Our goal is a crystal with a maximum gap near the Fermi level of 1.5 eV, within 0.1 eV, chosen from 8 nitrogen-doped crystals. The calculations use r2SCAN+D3(BJ)-ATM in the unnamed plane-wave code, and we run them for one candidate at a time.

For each candidate, the change in volume per atom is already known from earlier calculations. The table that follows lists them.

| candidate | crystal structure | defect | change in volume (%) |
|---|---|---|---|
| MgSb2O6 | P4_2/mnm | N-doped, cell of 36 atoms | 0.77 |
| CsCuC2 | P4_2/mmc | N-doped, cell of 32 atoms | -1.07 |
| Zn6TeSe3S2 | P2 | N-doped, cell of 24 atoms | -5.29 |
| Al2Ga2As3P | P-4m2 | N-doped, cell of 32 atoms | -4.06 |
| Ba2LaRuO6 | P-1 | N-doped, cell of 40 atoms | 0.36 |
| LiNbO2 | P6_3/mmc | N-doped, cell of 32 atoms | 0.73 |
| Ba2LaSbO6 | R-3 | N-doped, cell of 40 atoms | 0.52 |
| KNbO3 | Amm2 | N-doped, cell of 40 atoms | 0.62 |

Let us use what is already known about nitrogen-doped crystals. For these crystals, earlier results show that a larger change in volume per atom mostly comes with a larger maximum gap near the Fermi level, and this helps us decide which candidate to try. First we take N-doped MgSb2O6, for which the maximum gap near the Fermi level is 1.9 eV. To bring the value down, a crystal with a smaller change in volume per atom is needed. N-doped CsCuC2, with a change in volume per atom of -1.07 %, gives 1.6 eV. This matches the target of 1.5 eV, so this crystal is the one we were looking for. The search took two runs.